Goal: find the pressure at which SiS2 (CdI2 type) has a lattice parameter c of 5.6762 Å, give or take 0.0400 Å. Method: rev-vdW-DF2 in VASP 6.6.1. For this check, the available settings are 0, 2, 4 and 8 GPa, so the answer has to come from one of those.

The first calculation, at 0 GPa, gives 5.8119 Å. The value so far is too high. Since pressure usually shortens the lattice parameters, the next run goes to 2 GPa, which gives 5.5924 Å. This search ends without a match. The target, 5.6762 Å, falls between the results for the neighbouring settings 0 GPa and 2 GPa, and neither is close enough. 2 GPa comes nearest, with 5.5924 Å. A linear estimate puts the target at roughly 1.2 GPa.